**On the pressure at which FeC5O5 (C2/c) attains a set volume per atom**

Target: a volume per atom of 12.820 Å³ for FeC5O5 (C2/c), within 0.100 Å³, reached by adjusting the pressure. Each run is an r2SCAN+D3(BJ) calculation in VASP. Only the settings 0, 1.5, 3 and 6 GPa can be used for runs.

First, 0 GPa is tried, giving 14.807 Å³.

The value so far is too high. Since pressure lowers the volume per atom, 1.5 GPa was run next. It gave 13.521 Å³.

The last two runs, joined by a straight line, point to about 2.3 GPa. At 3 GPa, the nearest available, 12.806 Å³ is obtained.

This is close enough to the target. The search was completed in three runs.

A summary of every run is given below, in the order of execution.

```
pressure (GPa)  volume per atom (Å³)
0                             14.807
1.5                           13.521
3                             12.806
```